This search aimed to find, among 14 crystals of space group Cm that contain phosphorus, one whose bulk modulus came within 2.00 GPa of 89.68 GPa. Each candidate was calculated in turn with MACE-MPA-0+D3(BJ) using MACE. Before the search, the formation energy of every candidate was available from earlier work, and these values were tabulated as follows.

```
candidate     formation energy (eV/atom)
Al5GaAs4P2                         -0.45
Al5InAs5P                          -0.40
In6SbAs2P3                         -0.15
Ga5AsP4                            -0.40
AlIn5P2N4                          -0.17
Al2GaAs2P                          -0.44
Al8AsP7                            -0.57
In7As2P3N2                         -0.06
Al6GaP7                            -0.56
AlB3PN3                            -0.64
Al6Sb5P                            -0.14
Ga3In3Sb4P2                        -0.11
Ga3In3Sb4AsP                       -0.11
Al3Ga2InAs5P                       -0.36
```

In selecting candidates, I relied on the trend found earlier for crystals of space group Cm that contain phosphorus: those with a higher formation energy mostly showed a lower bulk modulus.

The search began with Ga3In3Sb4P2, which gave 54.36 GPa. Since the result was too low, the next candidate was chosen with a lower formation energy. This was Al6GaP7 (-0.56 eV/atom), which gave 99.16 GPa. The last two results, joined by a straight line, pointed to a formation energy of about -0.46 eV/atom. The nearest remaining candidate, Al5GaAs4P2 with -0.45 eV/atom, gave 91.14 GPa. It was thus the crystal the search had aimed at, and no further candidates were examined.